# A screen of crystals of space group I-42m by band gap

The target is a band gap of 2.025 eV, within 0.100 eV. There are 14 crystals of space group I-42m to choose from. Candidates are calculated one by one, using PBE in FLEUR. The geometries were not relaxed in this step. They had been relaxed with PBEsol before. Each candidate comes with a known mean atomic mass. The values are listed here.

| candidate | mean atomic mass (u) |
|---|---|
| Hf3TiO8 | 59.3 |
| SrCaTi2O6 | 31.9 |
| Zn2Al2Pd5Pt7 | 130.1 |
| YScAl2O6 | 28.4 |
| ZnAg2SnS4 | 66.0 |
| Zr3TiO8 | 37.5 |
| La4Mn3FeSi4 | 74.1 |
| CaTi2PbO6 | 43.9 |
| ScAl2BiO6 | 40.4 |
| KScTi2O6 | 27.6 |
| NaLaPb2O6 | 67.2 |
| NaLaSn2O6 | 49.5 |
| YTiAl2O6 | 28.7 |
| Mo3P | 79.7 |

For crystals of space group I-42m, earlier results link two properties. When the mean atomic mass is higher, the band gap is mostly smaller. The search follows this trend.

Start with ScAl2BiO6. The calculation gives 2.749 eV. That is too high. So the next crystal should have a higher mean atomic mass. The choice is NaLaSn2O6, with a mean atomic mass of 49.5 u. It gives 2.067 eV. The search ends here. This crystal is the one sought.